At which biaxial strain in the (001) plane does the strain normal to the plane of CoNi4Si10 (C2/m) come to -0.47 %, within 0.10 %? We answer this with PBE calculations in CP2K 2026.2. Runs are available at -1, -0.5, +0.5 and +1 % and at no other setting.

A first calculation at -0.5 % gives 0.57 %. The value so far is too high. Since a crystal that is stretched in a plane usually gets thinner across it, the search moves to +1 %, which gives -1.04 %. The last two runs define a straight line that hits the target at about +0.47 %. We calculate at the nearest available setting, +0.5 %, which gives -0.53 %. This is within the tolerance, so the search ends.

The table that follows summarizes the runs above, ordered as we make them.

```
strain (%)  normal strain (%)
-0.5                     0.57
1                       -1.04
0.5                     -0.53
```